The question considered here is at which thickness of a film with (11-20) faces the mean nearest-neighbour distance of NiPt (WC type) reaches 2.5686 Å, to within 0.0020 Å. It is answered by calculations with PET-OMat-S in UPET. Only the settings 5.4, 6.7, 8 and 9.4 Å are accessible to calculation.

The initial run is made at 5.4 Å. It gives 2.4715 Å. The search began at a setting at the edge of the range, where the value proved too low. This leaves settings on a single side, of which 8 Å comes next. Its result is 2.5718 Å. The target lies between the results at 5.4 Å and 8 Å, so the next run is at 6.7 Å, between the two. It gives 2.5673 Å. This value lies within the tolerance, so no further runs are needed.